Tuning the mean nearest-neighbour distance of In4TeS3 (single layer) by biaxial strain in its plane

Question: at which biaxial strain in its plane does the mean nearest-neighbour distance of In4TeS3 (single layer) come to 2.595 Å, within 0.001 Å? I answer it with MACE-MPA-0 calculations in MACE. Only 0, +1, +2 and +3 % can be computed, so I stay with those.

First run, at +3 %: 2.622 Å. Current result: too high. Because stretching a crystal usually moves its atoms apart, the next setting is +1 %. It gives 2.606 Å. Drawing a straight line through the last two results, I expect the target at about -0.4 %. At 0 %, the nearest setting, the result is 2.595 Å. This is close enough to 2.595 Å. The search ends after three runs.

For reference, I list the runs above in chronological order.

| strain (%) | mean nearest-neighbour distance (Å) |
|---|---|
| 3 | 2.622 |
| 1 | 2.606 |
| 0 | 2.595 |